Search over biaxial strain in the (0001) plane for a target mean nearest-neighbour distance of LaFe3Si2 (P6/mmm)

The question here is at which biaxial strain in the (0001) plane the mean nearest-neighbour distance of LaFe3Si2 (P6/mmm) comes within 0.0010 Å of 2.5050 Å. I answered it with MACE-MPA-0 calculations in MACE. I can only run the calculation at the following settings: -2.4, -1.2, 0, +1.2 and +2.4 %.

The first run, at 0 %, gives 2.5123 Å. So far the value is too high. Since stretching a crystal usually moves its atoms apart, I moved to -2.4 %, which gives 2.4974 Å.

The linear estimate from the last two runs is about -1.2 %. I used -1.2 %, the nearest setting available, and it gives 2.5049 Å. I accepted this value, since it lies within the tolerance, and made no further runs.